For Cd3Cu3P4 (P-42m), the pressure is varied until the volume per atom equals 18.450 Å³ within 0.090 Å³. All runs use PBE in VASP. Only the settings 0, 2, 4, 6 and 8 GPa can be used for runs.

The search begins at 2 GPa, which gives 19.275 Å³. The value so far is too high. Since pressure lowers the volume per atom, 4 GPa was run next. It gave 18.829 Å³. A straight line through the last two runs reaches the target at about 5.7 GPa. The nearest available setting, 6 GPa, gives 18.430 Å³. With this, the target of 18.450 Å³ is matched within the tolerance. The search ends here.